This entry searches 11 crystals of three elements for an effective electron mass of 0.33 mₑ, allowing a deviation of 0.05 mₑ. Each candidate is calculated separately with BEEF-vdW in VASP.

Listed below is the band gap of each candidate, as found in earlier calculations.

```
candidate,structure,band gap (eV)
NaBeBi,P6_3/mmc,0.703
AlIn4P5,R3m,0.803
VGaO4,P2/c,1.404
Y2Si2Se7,C2/m,0.474
ScAuTe2,R-3m,0.324
Al5Sb2As3,Imm2,0.937
Y2Si2S7,C2/m,1.545
Zn2TeSe,I-42d,0.973
ZrHf3O8,P1,3.952
LuBiO4,I4_1/a,0.622
LuSbO4,I4_1/a,2.208
```

Within crystals of three elements, earlier calculations show that a larger effective electron mass mostly accompanies a larger band gap. Candidates are chosen with this in mind.

ZrHf3O8 is calculated first and gives 1.61 mₑ.

The value lies above the target. The search therefore turns to Y2Si2S7, whose band gap of 1.545 eV is smaller, and obtains 0.44 mₑ.

Drawing a straight line through the last two points, one expects the target at a band gap of roughly 1.319 eV. VGaO4, with 1.404 eV, lies nearest to this and yields 1.43 mₑ.

The outcome for VGaO4 departs from what the band gap would suggest, moving away from the target. With this in mind, the search is continued. Being too high, this result points to a crystal with a smaller band gap. The choice falls on ScAuTe2 (0.324 eV), which yields 0.26 mₑ.

The last two results, joined by a straight line, suggest a band gap of about 0.389 eV. Among the candidates not yet calculated, Y2Si2Se7 (0.474 eV) is closest. It gives 0.32 mₑ.

This crystal therefore meets the requirement, and the search ends.